## Strain normal to the plane of GeC (zinc blende) as a function of biaxial strain in the (001) plane

Aim: to find the biaxial strain in the (001) plane at which the strain normal to the plane of GeC (zinc blende) reaches 0.69 %, within 0.10 %. Method: PBE calculations in Quantum ESPRESSO. No setting other than -2, -1, +1 and +2 % can be used in the runs.

Starting at -2 %, the calculation yields 1.29 %. The current result is too high. It is known that a crystal that is stretched in a plane usually gets thinner across it, so the search moves to +1 %, where the value is -0.66 %. Drawing a straight line through the two latest results puts the target near -1.1 %, so the next run is at -1 %. It gives 0.65 %. With this result inside the tolerance, the search is concluded.